**Selection among crystals that contain indium by mean nearest-neighbour distance**

The task is to find, among 10 crystals that contain indium, one with a mean nearest-neighbour distance of 2.58 Å ± 0.02 Å. The candidates are calculated one after another with PBEsol in the unnamed plane-wave code. Known mean atomic masses of the candidates:

\begin{tabular}{lr}
\hline
candidate & mean atomic mass (u) \\
\hline
In2SbP (R3m) & 95.6 \\
In5As3N2 (R3m) & 82.7 \\
In7Au4Sb (P-43m) & 142.8 \\
Al3GaIn2As6 (C2) & 69.2 \\
In3Sb2P (Pmm2) & 103.2 \\
InCu2Sb (P-6m2) & 90.9 \\
In2Co (P4/mmm) & 96.2 \\
V3In3N8 (P-6) & 43.5 \\
In5AsP2N2 (Cm) & 73.9 \\
In2Co3O2 (R-3m) & 62.6 \\
\hline
\end{tabular}

The choice is guided by a trend seen in earlier results for crystals that contain indium: where the mean atomic mass is higher, the mean nearest-neighbour distance is mostly larger.

For In2SbP, chosen first, the result is 2.62 Å. The value is too high. Moving to a lower mean atomic mass, we calculate InCu2Sb, whose mean atomic mass is 90.9 u, and obtain 2.58 Å. Since this value is within the tolerance of the target, the crystal is the one sought, found after two runs.